Which biaxial strain in the (0001) plane gives TiMnO3 (R-3) the maximum atomic spin moment we want?

In this exercise, we look for the biaxial strain in the (0001) plane at which TiMnO3 (R-3) has a maximum atomic spin moment of 4.127 μB, to within 0.010 μB. The calculations use PBEsol in VASP 6.6.1. In this exercise, calculations are limited to -4.5, -3, -1.5 and 0 %.

The calculation at −1.5 % comes out at 4.193 μB. The result is too high, but a single run cannot tell us which way to move. A second run at −4.5 % gives 4.104 μB.

The target lies between the results at −4.5 % and −1.5 %, so the next run is at −3 %, between the two. It gives 4.152 μB. The search ends without a match. The target of 4.127 μB lies between the results for −4.5 % and −3 %, which are neighbours among the available settings, and both miss the tolerance. Of the two, −4.5 % comes closest with 4.104 μB. Drawing a straight line between them puts the target at about −3.8 %.